The task is to find the biaxial strain in the (001) plane at which PbTiO3 (P4mm) has a minimum direct gap of 2.59 eV, to within 0.02 eV. The answer is sought through mBJ calculations in VASP. Before these calculations, the structures were relaxed with PBEsol. Only the settings 0, +0.8, +1.6 and +2.4 % may be used for the runs.

A first run at 0 % gives 2.78 eV.

At the extreme setting used first, the value was too high. This leaves only the settings on one side to be tried. The run at +1.6 % gives 2.46 eV.

From the last two runs, a linear estimate puts the target at about +0.95 %. At +0.8 %, the nearest setting to this, the result is 2.59 eV.

This falls within the tolerance of the target, so the search ends.

The runs described above are listed below in the order in which they were carried out.

```
strain (%)  minimum direct gap (eV)
0                              2.78
1.6                            2.46
0.8                            2.59
```